We searched for the biaxial strain in the (11-20) plane that brought the band gap of LiAlO2 (R-3m) to 7.220 eV, within 0.020 eV, using r2SCAN calculations in VASP 6.6.1. The available settings were -0.8, 0, +0.8 and +1.6 %, and no runs were made at other values.

We started at -0.8 %, which gave 7.614 eV. The opening run sat at one end of the range of settings, and its result was too high. That left settings on one side only, and the run at 0 % that followed gave 7.496 eV. The last two runs, joined by a straight line, pointed to about +1.87 %. The next run was therefore made at +1.6 %, the nearest available setting, and gave 7.210 eV. With this result inside the tolerance, the search was complete after three runs.

For reference, the runs described above are given below in the order in which they were performed.

```
strain (%)  band gap (eV)
-0.8                7.614
0                   7.496
1.6                 7.210
```